Ta3VN4O4 (Cm): strain along [010] under uniaxial stress required for a target band gap

Calculations with PBEsol in Quantum ESPRESSO 7.5 determine at which strain along [010] under uniaxial stress the band gap of Ta3VN4O4 (Cm) reaches 1.181 eV within 0.007 eV. Calculations are available only at -3, -1.5, 0, +1.5 and +3 %.

A first run at +3 % gives 1.276 eV. The first run used an extreme setting and gave a value above the target, so only settings on one side remain. The next is +1.5 %, which gives 1.241 eV. A linear estimate from the last two runs puts the target at about −1.1 %. The nearest setting available is −1.5 %, which gives 1.184 eV. This lies within tolerance, so the search stops after three runs.